# Screening crystals that contain sodium by refractive index

Of 11 crystals that contain sodium, we looked for one with a refractive index of 1.885 to within 0.030, calculating the refractive index with PBE in VASP 6.6.1 for one candidate at a time.

Each candidate's band gap, taken from earlier calculations, is given in the table.

| candidate | structure | band gap (eV) |
|---|---|---|
| NaYO2 | R-3m | 4.266 |
| NaTaO3 | Amm2 | 2.340 |
| NaLiN2O6 | R-3 | 2.969 |
| NaLi2Rh3O6 | C2/m | 1.242 |
| NaF | rock salt | 6.087 |
| NaLiS | half-Heusler | 3.092 |
| NaScF4 | R-3m | 6.098 |
| RbNa3H4 | Pm-3m | 2.552 |
| NaNbO3 | R3c | 2.838 |
| Na3SbO4 | P2/c | 2.118 |
| Na2AlInSi4O12 | C2 | 4.209 |

For crystals that contain sodium, a larger band gap had mostly come with a lower refractive index in earlier results, so the search followed that trend.

1. We started with Na2AlInSi4O12, which gave 1.719.
2. Too low: the next choice was NaLiS, whose band gap was smaller at 3.092 eV. The result was 1.903.

This was the crystal being looked for, and the search ended there.